For GaInTeSe (R3m), the biaxial strain in the (0001) plane is sought at which the maximum zone-centre phonon frequency without LO shift equals 252.7 cm⁻¹, within 1.0 cm⁻¹. Calculations with SevenNet-0+D3(BJ), carried out in SevenNet, provide the answer. Only the settings -3, -2, -1 and 0 % are accessible to calculation.

The search begins at 0 %, where the value obtained is 235.9 cm⁻¹.
The next run uses −2 % and gives 249.5 cm⁻¹. It was chosen because the first run, at a setting at one end of the range, had given a value that was too low, which left only settings on one side.
Since the last result approached the target without reaching it, the setting is moved further on, to −3 %, yielding 256.6 cm⁻¹.
Although the target of 252.7 cm⁻¹ is enclosed by the results for −3 % and −2 %, two neighbouring settings, both miss the tolerance. The best available setting is therefore −2 %, with 249.5 cm⁻¹. By linear interpolation, the target would be reached at about −2.5 %.